**Search for a target effective hole mass among crystals that contain lithium**

Aim: find which of 9 crystals that contain lithium reaches an effective hole mass of 1.039 mₑ, give or take 0.030 mₑ. Method WC, program FLEUR, one crystal at a time. I did not relax the structures with the method used for these numbers. They were relaxed with PBEsol first. Table of minimum direct gap for the candidates, taken from earlier calculations:

```
candidate  structure  minimum direct gap (eV)
LiYSe2          R-3m                     2.57
LiH        rock salt                     2.81
NaLi2Sb      Heusler                     1.75
Li2TaSbO6         R3                     3.53
NaLi2Bi      Heusler                     0.57
Li3ICl2       I4/mmm                     4.80
LiYTe2          R-3m                     1.97
NaLiS2      P6_3/mmc                     0.85
LiCl       rock salt                     6.35
```

For crystals that contain lithium, earlier results suggest that the effective hole mass is mostly larger where the minimum direct gap is larger. I pick candidates on that basis.

Run 1 is LiH, giving 0.401 mₑ.

Too low. I switch to a larger minimum direct gap, choosing Li3ICl2 at 4.80 eV: 0.618 mₑ.

Too low, so next a crystal with a larger minimum direct gap: LiCl, at 6.35 eV. It gives 1.107 mₑ.

No match found. I made three runs in total. The data so far and the search rule suggest the crystal should have a minimum direct gap from 4.80 eV to 6.35 eV, but every candidate left untried falls outside that range. The closest was LiCl (1.107 mₑ).